### Finding the number of layers that gives HfSe2 (CdI2 type) a chosen band gap

We want to find the number of layers at which HfSe2 (CdI2 type) has a band gap of 1.11 eV, give or take 0.01 eV. To do so, we run calculations with HSE06@PBE in GPAW. The crystal structures used here had been relaxed beforehand with a different method, PBE+D3(BJ). The calculations can only be carried out at a fixed set of settings, namely 1, 2, 3 and 5 layers.

The search opens at 2 layers, with a result of 1.20 eV. Since the result lies above the target and one run says nothing about the trend, a second run follows at 3 layers. The result is 1.15 eV.

The last step went the right way but not far enough, so the next run is at 5 layers, further on. It gives 1.11 eV. The value now falls within the accepted range around the target, so the search is complete after three runs.